The question is at which thickness of a film with (11-20) faces the ionisation energy of Al2AsP (P3m1) equals 6.29 eV, to within 0.02 eV. It is answered by HSE06@PBE calculations carried out in GPAW 26.7.0. The geometries are those obtained from an earlier relaxation with PBEsol. Runs are available only at the following settings: 3.9, 7.9, 11.8 and 15.7 Å.

At 7.9 Å, the calculated value is 6.08 eV. Since the value falls short of the target and a single point gives no slope, a run at 15.7 Å follows. Result: 5.83 eV. Reversing direction, the run at 3.9 Å gives 6.29 eV. The result agrees with the target of 6.29 eV within the tolerance. The search is complete after three runs.